This search covers 10 films with (0001) faces. The target is an ionisation energy of 7.00 eV, with a tolerance of 0.20 eV, and I calculate the candidates singly with PBEsol in VASP. The table below gives the band gap of each candidate, as known from earlier calculations.

| candidate | crystal structure | film | band gap (eV) |
|---|---|---|---|
| Y3GaO6(0001) | – | 10 Å, Ga at the surface | 3.835 |
| Sb(0001) | R-3m | 3.7 Å | 0.879 |
| C(0001) | P6_3/mmc | 18.7 Å, H-capped | 2.294 |
| La2O3(0001) | P-3m1 | 12.1 Å | 4.005 |
| Na3P(0001) | P6_3/mmc | 8.8 Å | 0.507 |
| GeO2(0001) | P3_221 | 9.5 Å | 3.506 |
| Rb3Sb(0001) | P6_3/mmc | 16.7 Å | 0.233 |
| GdCl3(0001) | P6_3/m | 6.1 Å | 1.635 |
| AlInTe3(0001) | R-3 | 6.5 Å | 0.340 |
| Na3Bi(0001) | P6_3/mmc | 4.8 Å | 0.176 |

To choose the next candidate, I relied on earlier results for films with (0001) faces: in these, a larger band gap mostly comes with a higher ionisation energy.

I started with AlInTe3(0001). Its ionisation energy comes out as 5.08 eV. Since the result is too low, I moved to GdCl3(0001), whose band gap is larger at 1.635 eV. The result is 6.96 eV. I therefore ended the search here, since this is the crystal I set out to find.